# Search among crystals that contain lanthanum for a target shear modulus

This report tracks a search among 10 crystals that contain lanthanum for a shear modulus of 13 GPa within 3 GPa, using r2SCAN+rVV10 in the unnamed plane-wave code, one candidate per run.

Earlier calculations have already provided the mean nearest-neighbour distance of every candidate:

```
candidate	mean nearest-neighbour distance (Å)
LaPd5 (P6/mmm)	2.74
LaBiI2O2 (P4mm)	2.71
Ba2LaNbO6 (C2/m)	2.17
LaYGeI2 (P2/m)	3.06
La2GeI2 (C2/m)	3.17
La2Zr2O7 (Fd-3m)	2.17
La2MnCdO6 (R-3)	2.03
LaYI2O2 (Imma)	2.65
LaBiTe2O (P4/nmm)	2.73
LaLuZr2O7 (Imma)	2.13
```

Among crystals that contain lanthanum, a larger mean nearest-neighbour distance has mostly gone with a lower shear modulus in earlier results, and the choice follows this.

The first candidate is Ba2LaNbO6, with a shear modulus of 43 GPa. Too high. We move to a larger mean nearest-neighbour distance and take LaYI2O2 (2.65 Å), which gives 23 GPa. Above target. The next candidate, LaPd5, has a larger mean nearest-neighbour distance of 2.74 Å and gives 49 GPa. With LaPd5, the value moved away from the target despite the guide, so mean nearest-neighbour distance does not account for everything. Further candidates follow. Since the value is too high, we pick La2GeI2, whose mean nearest-neighbour distance is larger at 3.17 Å. The result is 14 GPa. The target of 13 GPa is met, and the search ends with this crystal.